Searching crystals that contain zirconium for a chosen shear modulus

Candidate by candidate, PBE+D3(BJ) calculations in the unnamed plane-wave code test 11 crystals that contain zirconium for a shear modulus within 0.4 GPa of 21.9 GPa.

Each candidate's formation energy comes from earlier calculations and appears in the table below.

<table>
<tr><th>candidate</th><th>formation energy (eV/atom)</th></tr>
<tr><td>Zr2Hf3Se10 (P-3m1)</td><td>-1.33</td></tr>
<tr><td>Zr2TiSnN4Cl4 (Fmm2)</td><td>-1.36</td></tr>
<tr><td>ZrHf2S6 (C2/m)</td><td>-1.69</td></tr>
<tr><td>ZrSeS (P-3m1)</td><td>-1.51</td></tr>
<tr><td>Zr2SeS3 (P3m1)</td><td>-1.59</td></tr>
<tr><td>Zr3HfP4I4 (P3m1)</td><td>-0.95</td></tr>
<tr><td>ZrHfSi2O8 (C2/m)</td><td>-2.91</td></tr>
<tr><td>ZrTiS4 (P-3m1)</td><td>-1.52</td></tr>
<tr><td>ZrPtS4 (P2/m)</td><td>-0.97</td></tr>
<tr><td>Zr3PtSe8 (P-3m1)</td><td>-1.02</td></tr>
<tr><td>ZrPtS4 (P2/c)</td><td>-0.98</td></tr>
</table>

Earlier results for crystals that contain zirconium show that those with a higher formation energy mostly have a lower shear modulus. This trend guides the choice of candidates.

First up is ZrHf2S6, yielding 28.1 GPa. To bring the value down, we try Zr3PtSe8, with a formation energy of -1.02 eV/atom, which is higher. It returns 21.8 GPa. That matches the target of 21.9 GPa, and the search ends after two runs.